The aim was to find which of 14 crystals that contain nitrogen has an estimated Vickers hardness of 13 GPa to within 1 GPa. Candidates were calculated one after another with UPET at the PET-OMAD-S level. Earlier calculations provide the mean nearest-neighbour distance for every candidate. These values are given below.

| candidate | mean nearest-neighbour distance (Å) |
|---|---|
| In4As3N (P-43m) | 2.39 |
| Al2In4PN5 (Cm) | 2.07 |
| AlIn3N4 (Pm) | 2.02 |
| Ga3In2N5 (R3m) | 1.99 |
| InAlN2 (P3m1) | 1.98 |
| AlIn5As2N4 (Cm) | 2.15 |
| AlGaIn4N6 (P3m1) | 2.04 |
| AlGa4P4N (R3m) | 2.22 |
| Ga8SbP5N2 (R3m) | 2.22 |
| Al3GaIn2N6 (Cm) | 1.94 |
| InB3N4 (P-43m) | 1.71 |
| AlIn5N6 (P3m1) | 2.09 |
| Al2Ga4As3P2N (C2) | 2.22 |
| Al2Ga3InN6 (P3m1) | 1.94 |

For crystals that contain nitrogen, earlier results indicate that the estimated Vickers hardness is mostly lower when the mean nearest-neighbour distance is larger. This relation was applied in selecting the candidates. A value of 8 GPa was obtained for the first candidate, AlIn5N6. As the value was too low, Al2Ga3InN6 was taken next because of its smaller mean nearest-neighbour distance of 1.94 Å. A value of 14 GPa was obtained. This crystal matches the target of 13 GPa within the tolerance and was accordingly taken as the result of the search.